Among 8 crystals that contain germanium, a crystal with an effective electron mass of 0.322 mₑ, within 0.010 mₑ, is sought. Candidates are calculated one after the other with vdW-DF2 in SIESTA 5.4.2. Before the values were calculated, the structures were relaxed with PBEsol. Values of minimum direct gap from earlier calculations are given below for each candidate.

| candidate | minimum direct gap (eV) |
|---|---|
| Si2GeO6 (C2) | 4.8 |
| HfGeO4 (Pmn2_1) | 3.8 |
| Rb4GeS4 (P-43m) | 2.1 |
| HfSiGe2O8 (C2/m) | 2.2 |
| Ge3Sn3N8 (R3) | 0.8 |
| Hf3Ge3N8 (R3) | 1.4 |
| SiGe (Imm2) | 0.7 |
| Si3Ge3N8 (R3) | 3.2 |

For crystals that contain germanium, it is known from earlier results that a larger minimum direct gap mostly goes with a larger effective electron mass. Candidates are chosen with this in mind.

A first calculation was made for HfGeO4, giving 0.652 mₑ. The last result lies above the target, which points to a crystal with a smaller minimum direct gap. Ge3Sn3N8, at 0.8 eV, produces 0.158 mₑ. The linear estimate based on the last two results is a minimum direct gap of about 1.8 eV. Since Rb4GeS4, with 2.1 eV, comes nearest among the remaining candidates, it was chosen, and 0.401 mₑ was found. According to a straight line through the last two results, a minimum direct gap of about 1.7 eV is needed. The nearest remaining candidate, Hf3Ge3N8 (1.4 eV), gave 0.319 mₑ. This is the crystal that was looked for, and no further candidates are examined. In total, four runs were required.